Among 12 films with (010) faces, which one has a surface energy of 1.02 J/m² to within 0.04 J/m²? I find out by calculating candidates one by one with PET-MAD-S 1.6+D3(BJ), in UPET 0.3.1.

The following table collects the mean nearest-neighbour distances of the candidates, taken from earlier calculations.

```
candidate           crystal structure    film  mean nearest-neighbour distance (Å)
ZnCd2Te3(010)                    Imm2   6.7 Å                                2.687
Sb2Te2Se(010)                      Cm   6.3 Å                                2.732
AlGa2As3(010)                  Cmc2_1  10.4 Å                                2.409
Al2GaInN4(010)                     Cm   8.1 Å                                1.883
Ga3AsP2(010)                     Imm2  11.7 Å                                2.352
SiGeO4(010)                      Cmmm   9.2 Å                                1.791
GaB2AsN2(010)                      Cm   7.5 Å                                1.677
Al2GaAs2P(010)                     Cm   4.0 Å                                2.336
Sr3P4(010)                       Fdd2   8.6 Å                                2.580
In3AsP2(010)                     Imm2   6.4 Å                                2.548
NaLi2Sc3N3Cl3(010)                 Cm   5.0 Å                                2.087
Li5AlO4(010)                     Pmmn   9.6 Å                                1.812
```

The choice is guided by a trend seen earlier for films with (010) faces. Where the mean nearest-neighbour distance is larger, the surface energy is mostly lower.

For Sr3P4(010), the first candidate, the result is 0.73 J/m². The result stays under the target, so the next candidate should have a smaller mean nearest-neighbour distance. For Ga3AsP2(010), with 2.352 Å, I get 1.03 J/m². This is the crystal I was looking for.